For ScAl3O6 (P-3m1), the aim is to find the biaxial strain in the (0001) plane at which the minimum direct gap comes to 4.660 eV, within 0.020 eV, using PBE calculations in FLEUR. Relaxed structures were taken from a prior step with PBEsol. Within this work, runs are possible at -3, -2, -1 and 0 % and at no other settings.

With 0 % as the first setting, the result is 4.327 eV.

Because the opening run already used the outermost setting and came out too low, the search could move in one direction only. The next run used -1 %, with the result 4.443 eV.

Drawing a straight line through the last two results puts the target at about -2.9 %, so the next run is at -3 %, the nearest setting available. It gives 4.662 eV.

Since this result is close enough to the target of 4.660 eV, the search ends.